### Screening crystals of space group P4/mmm for a target maximum zone-centre phonon frequency without LO shift

Here is how I searched 10 crystals of space group P4/mmm for a maximum zone-centre phonon frequency without LO shift of 283.9 cm⁻¹, within 30.0 cm⁻¹. The runs used PET-MAD-S 1.6 in UPET 0.3.1, one candidate at a time. Here is the mean nearest-neighbour distance of each candidate from earlier calculations.

```
candidate,mean nearest-neighbour distance (Å)
Zr3TiN4,2.20
TaMoC2,2.20
HfNbC2,2.27
HgGeTeS,2.87
Cs2IBr,3.84
IrWO6,1.88
BaNa4S2Br2,2.83
Re3MoO12,1.87
NaAgF2,2.40
La2MgTlAg4,3.11
```

I chose by mean nearest-neighbour distance. In earlier results for crystals of space group P4/mmm, crystals with a larger mean nearest-neighbour distance mostly have a lower maximum zone-centre phonon frequency without LO shift. The first run was for Zr3TiN4. It gave a maximum zone-centre phonon frequency without LO shift of 586.8 cm⁻¹. The value was too high, so the next candidate needed a larger mean nearest-neighbour distance. BaNa4S2Br2 has 2.83 Å. Its result was 302.6 cm⁻¹. This one fits, so I stopped here.